Among 11 films that contain germanium, we look for one with an ionisation energy of 4.454 eV ± 0.200 eV. Candidates are calculated one by one with PBEsol in the unnamed plane-wave code.

Earlier calculations give the band gap of each candidate:

| candidate | crystal structure | film | band gap (eV) |
|---|---|---|---|
| TiNiGe(110) | half-Heusler | 11.9 Å | 0.147 |
| Ge2PbSe3(001) | – | 9 Å, Ge at the surface | 0.605 |
| MgGeN2(100) | Pna2_1 | 8.3 Å | 1.381 |
| Cd2Ge2As3P(110) | – | 8 Å, P at the surface | 0.641 |
| Mg2Ge(110) | antifluorite | 13.5 Å | 0.338 |
| GeSnPb3C3(11-20) | P3m1 | 3.9 Å | 0.702 |
| SiGeO4(100) | P2_1 | 4.3 Å | 4.283 |
| Ge3Sn(110) | C2/m | 11.9 Å, H-capped | 0.438 |
| SiGe(001) | C2/c | 7.2 Å, H-capped | 0.885 |
| Cu2GeS3(100) | Imm2 | 9.4 Å | 0.262 |
| GeO2(101) | P4_12_12 | 12.3 Å | 3.099 |

The choice uses a trend from earlier results for films that contain germanium: where the band gap is larger, the ionisation energy is mostly higher.

For TiNiGe(110), the first candidate, the ionisation energy is 4.219 eV.

Since the value is too low, the next candidate has a larger band gap: Mg2Ge(110), with 0.338 eV. Result: 3.882 eV.

Mg2Ge(110) moved the result away from the target, against the rule of thumb. So band gap is not all that counts. The search continues. Since the value is too low, the next candidate has a larger band gap: SiGe(001), with 0.885 eV. Result: 4.487 eV.

This is the crystal sought, and the search stops here after three runs.